The question here is at which biaxial strain in the (001) plane the density of CoPtB2 (I-4m2) reaches 12.173 g/cm³, to within 0.008 g/cm³. We answer it with PBE calculations in VASP. The runs are restricted to 0, +0.5, +1 and +1.5 %. No other settings can be used.

We start at +1.5 %, which gives 12.012 g/cm³.
So far the result is too low, and we know that stretching a crystal usually lowers its density. That points to +0.5 % as the next setting. It gives 12.121 g/cm³.
The linear estimate based on the last two results is about +0.02 %, so the next run is at 0 %, the nearest available setting. It gives 12.170 g/cm³.
The result lies within the tolerance, which ends the search after three runs.